Which of 11 crystals of space group Pnma has a maximum zone-centre phonon frequency without LO shift of 955.06 cm⁻¹, within 20.00 cm⁻¹? Candidates are calculated one after another with PBE in the unnamed plane-wave code. From previous calculations, the mean nearest-neighbour distance is available for each candidate. These values are given below.

| candidate | mean nearest-neighbour distance (Å) |
|---|---|
| SnSeO5 | 1.7344 |
| NaFeAsO4 | 1.8568 |
| ZrPtSi | 2.5887 |
| BaI2 | 3.5431 |
| YCrO3 | 2.0471 |
| BaF2 | 2.6467 |
| YAlO3 | 1.9898 |
| GeF2 | 1.9511 |
| LaF3 | 2.4651 |
| SrF2 | 2.4843 |
| CaF2 | 2.3344 |

The choice is guided by a trend seen in earlier results for crystals of space group Pnma: as the mean nearest-neighbour distance rises, the maximum zone-centre phonon frequency without LO shift mostly falls.

For NaFeAsO4, the first candidate, the maximum zone-centre phonon frequency without LO shift comes out as 768.67 cm⁻¹.

Since the value is too low, SnSeO5 is calculated next for its smaller mean nearest-neighbour distance of 1.7344 Å. The result is 960.39 cm⁻¹.

This matches 955.06 cm⁻¹ within the tolerance, so the search is concluded with this crystal.